The aim is to find the biaxial strain in the (001) plane that brings the strain normal to the plane of GaAlN2 (P-4m2) to 2.296 %, within 0.200 %. We answer this with MACE-MPA-0+D3(BJ) in MACE. The available settings are limited to -2, -1, +1 and +2 %.

The first run, at +1 %, gives -1.131 %. So far the result is too low. From physics, a crystal that is stretched in a plane usually gets thinner across it. This points to -1 %, and the run gives 1.135 %. A linear estimate from the last two runs places the target near -2.0 %. We run the closest available setting, -2 %, and obtain 2.257 %. This lies within the tolerance of the target, and the search ends here.